## Biaxial strain in the (0001) plane needed for a target mean nearest-neighbour distance in TaPbS2 (P6_3/mmc)

Task: find the biaxial strain in the (0001) plane at which the mean nearest-neighbour distance of TaPbS2 (P6_3/mmc) reaches 2.5945 Å, within 0.0007 Å. Calculations with PET-MAD-S 1.6 in UPET. Runs are available only at -2.4, -1.6, -0.8 and 0 %.

Start at -2.4 %. Result: 2.5797 Å.
-1.6 % was chosen next because stretching a crystal usually moves its atoms apart and the value so far is too low. It gives 2.5844 Å.
Estimate by straight line: +0.12 %. Next run at 0 %: 2.5945 Å.
The result is close enough to 2.5945 Å. Search ends.